### Which of the crystals that contain titanium reaches the wanted mean nearest-neighbour distance

Among 11 crystals that contain titanium, which has a mean nearest-neighbour distance of 2.587 Å, within 0.020 Å? To find out, we calculated the mean nearest-neighbour distance of one candidate at a time with rev-vdW-DF2 in VASP. The following table gives the known mean atomic mass of each candidate.

```
candidate          mean atomic mass (u)
Zr2TiTe6 (C2/m)                  110.66
Ti2InN (P6_3/mmc)                 56.14
Ti2Si3Sn2C3 (R3m)                 45.34
TiTeS (P3m1)                      69.18
Ti2Te3Se3 (Pm)                    89.43
Ti2Ge2SnC (P3m1)                  61.95
TiSe2 (CdI2 type)                 68.60
TiCdCl6 (R-3m)                    46.62
TiReTe4 (P-6m2)                  124.08
TiMoS4 (R3m)                      45.34
Ti3Te2Se4 (P-3m1)                 79.41
```

Among crystals that contain titanium, a higher mean atomic mass mostly goes with a larger mean nearest-neighbour distance, according to earlier results. This guides which candidate to try next.

1. For the first candidate, Ti2InN, the calculation yields a mean nearest-neighbour distance of 2.312 Å.
2. This is below the target, so we turned to Ti2Te3Se3, whose mean atomic mass of 89.43 u is higher. Its result is 2.647 Å.
3. Fitting a straight line to the last two results gives a mean atomic mass of about 83.47 u for the target. The next candidate is Ti3Te2Se4 (79.41 u), the nearest one remaining, which gives 2.600 Å.

That matches the target of 2.587 Å, so this is the crystal sought, found after three runs.